r2SCAN calculations in VASP 6.6.1 locate the share of Sc replaced by Mn that gives ScS (rock salt) a density of states near the Fermi level of 0.544 states/eV per atom, within 0.020 states/eV per atom. The available runs cover 0, 25, 50, 75 and 100 % and no settings in between.

Starting at 75 %, the result is 0.219 states/eV per atom. That lies below the target. One run cannot show which way to move, so the next run goes to 50 % and gives 0.379 states/eV per atom.

A linear estimate from the last two results points to roughly 24 %, so the next run goes to 25 %, the closest available setting, and returns 0.430 states/eV per atom. The last step goes the right way but not far enough, so the next run moves on to 0 %. It gives 0.533 states/eV per atom. This lies within the tolerance around the target of 0.544 states/eV per atom, so the search stops after four runs.